The question is which of 15 crystals that contain selenium has a density of 5.49 g/cm³, within 0.20 g/cm³. I calculated the density with r2SCAN in the unnamed code, one candidate at a time.

Here are the candidates with their known mean atomic mass:

```json
[
  {"candidate": "Zr2TeSe (Amm2)", "mean atomic mass (u)": 97},
  {"candidate": "Sn3PbSe3S (P4/mmm)", "mean atomic mass (u)": 104},
  {"candidate": "RuTeSe (Pmn2_1)", "mean atomic mass (u)": 103},
  {"candidate": "Zn4Te3Se (Pm)", "mean atomic mass (u)": 90},
  {"candidate": "In4SeS5 (C2)", "mean atomic mass (u)": 70},
  {"candidate": "MgSe (rock salt)", "mean atomic mass (u)": 52},
  {"candidate": "Rb2Se (antifluorite)", "mean atomic mass (u)": 83},
  {"candidate": "Pb4TeSe2S (P3m1)", "mean atomic mass (u)": 143},
  {"candidate": "W3MoSe12 (P4)", "mean atomic mass (u)": 100},
  {"candidate": "Mg2SeS (R3m)", "mean atomic mass (u)": 40},
  {"candidate": "Zn6SeS5 (C2/m)", "mean atomic mass (u)": 53},
  {"candidate": "SiSe2 (C222_1)", "mean atomic mass (u)": 62},
  {"candidate": "BiSbSe4 (Cmcm)", "mean atomic mass (u)": 108},
  {"candidate": "Hg2TeSe (I-42d)", "mean atomic mass (u)": 152},
  {"candidate": "HgSe (P6_3/mmc)", "mean atomic mass (u)": 140}
]
```

Looking at earlier results for crystals that contain selenium, those with a higher mean atomic mass tend to have a higher density. I used that to pick candidates.

The first calculation is for HgSe. It gives 7.92 g/cm³. Too high. Moving to a lower mean atomic mass, the next candidate is Zr2TeSe (97 u), which gives 7.30 g/cm³. That's too high, so next is a crystal with a lower mean atomic mass: SiSe2, at 62 u. It gives 3.58 g/cm³. A straight-line fit to the last two points suggests a mean atomic mass of about 80 u. That makes Rb2Se (83 u) the best remaining pick, and it comes out at 3.18 g/cm³. Rb2Se went in the opposite direction to what the mean atomic mass suggested, so the mean atomic mass is only a rough guide. Since the result is below the target, I picked a crystal with a higher mean atomic mass, Zn4Te3Se with 90 u, and got 5.55 g/cm³. It's within the tolerance, so this is the one. Total: five runs.